## Screening of crystals that contain gallium for a target minimum direct gap

The aim was to identify, among 14 crystals that contain gallium, a crystal whose minimum direct gap equals 2.355 eV to within 0.050 eV. Calculations at the HSEsol level were run with VASP 6.6.1 for one candidate at a time. All structures had been relaxed previously, using PBE+D3(BJ). The table below gives the previously known mean atomic mass of each candidate.

| candidate | structure | mean atomic mass (u) |
|---|---|---|
| Ga4TeSe3 | P2/m | 80.43 |
| AlGa2InTe4 | P3m1 | 98.96 |
| TaGaSe2S2 | Pm | 78.79 |
| Ga4TeSe2S | P3m1 | 74.56 |
| GaInSe2 | P-6m2 | 85.62 |
| GaInSe2 | P6_3mc | 85.62 |
| GaCuCl4 | C2/m | 45.84 |
| GaSe | P6_3/mmc | 74.35 |
| GaS | R-3m | 50.89 |
| AlGa2InSe4 | P3m1 | 74.64 |
| GaIn3Se3S | Cm | 85.39 |
| GaInS2 | P6_3mc | 62.17 |
| GaIn3Se3S | P3m1 | 85.39 |
| Ga2SeS | P-3m1 | 62.62 |

In earlier results for crystals that contain gallium, candidates with a higher mean atomic mass mostly showed a smaller minimum direct gap. The search is directed accordingly. A first calculation for GaInSe2 (P-6m2) gave 1.057 eV. Since the last result was too low, a candidate with a lower mean atomic mass was taken. For GaS (50.89 u), 2.371 eV was obtained. The target of 2.355 eV is thus met within the tolerance, and the search is concluded after two runs.